The search covers 10 crystals that contain aluminium. Target: a band gap of 2.909 eV, tolerance 0.100 eV. Each candidate is calculated separately with PBE+D3 in ABINIT 10.8.3. The crystal structures were relaxed beforehand with a different method, PBE.

For guidance, the already known mean atomic mass of the candidates is tabulated below.

| candidate | mean atomic mass (u) |
|---|---|
| AlGaIn2S6 (R3) | 52 |
| Na2AlInSi4O12 (C2) | 25 |
| Al3GaO6 (R-3) | 25 |
| AlN (wurtzite) | 20 |
| Al3Ga3As4P2 (P-4m2) | 54 |
| AlGa3O6 (R3) | 33 |
| Al4SbAs3 (P-43m) | 57 |
| AlGaO3 (R-3) | 29 |
| AlGaIn2O6 (P-6m2) | 42 |
| AlInS3 (R3c) | 48 |

Among crystals that contain aluminium, mean atomic mass and band gap mostly move in opposite directions in earlier results: a higher mean atomic mass goes with a smaller band gap. The search uses this.

Starting with AlGaO3, the calculated band gap is 3.544 eV. Since the value exceeds the target, AlGa3O6 is chosen next for its higher mean atomic mass of 33 u. Result: 2.905 eV. This crystal meets the target of 2.909 eV within tolerance. The search ends after two runs.